### Control of the mean nearest-neighbour distance of AlB3N4 (Imm2) by pressure

Using VASP with PBE+D3(BJ), we search for the pressure that brings the mean nearest-neighbour distance of AlB3N4 (Imm2) to 1.4961 Å within 0.0004 Å. Calculations are available only at 0, 2, 4 and 6 GPa.

A first calculation at 0 GPa yields 1.4994 Å. With the value too high, the next step follows from physics: pressure usually brings the atoms closer together. Hence 4 GPa, giving 1.4934 Å.

Linear estimation puts the target at about 2.2 GPa. The nearest setting available is 2 GPa, giving 1.4962 Å. The target is reached at 2 GPa, with 1.4962 Å.